The goal is to find which of 8 crystals that contain tellurium has an effective hole mass of 0.324 mₑ, within 0.050 mₑ. The effective hole mass is calculated with rev-vdW-DF2 in Quantum ESPRESSO, one candidate at a time. The next table shows one value per candidate. It is the band gap, taken from earlier calculations.

```
candidate	structure	band gap (eV)
Ge8Te4Se3S	Pm	0.346
AlTe	C2/m	1.431
LaGe2SbTe5	P3m1	0.589
LaTeCl	P6_3mc	2.147
Sn8TeO7	Cm	1.015
SiSbTe3	R-3	0.371
WMo3Te4S4	Pm	0.532
WMo3Te4Se4	Pm	0.605
```

Earlier results for crystals that contain tellurium show a trend. Those with a larger band gap mostly have a larger effective hole mass. We use this to guide the choice. For the first run, I chose AlTe. Its calculated effective hole mass is 0.485 mₑ. The value lies above the target. A crystal with a smaller band gap is therefore next. This is WMo3Te4Se4, at 0.605 eV. The result is 1.472 mₑ. Against the rule of thumb, WMo3Te4Se4 moved the result away from the target. This shows that the band gap is not all that counts. The search is not finished yet. Since the value is too high, the search moves to a smaller band gap. The next candidate is Ge8Te4Se3S, with 0.346 eV. It gives 0.281 mₑ. This crystal meets the target. No further candidates need to be checked.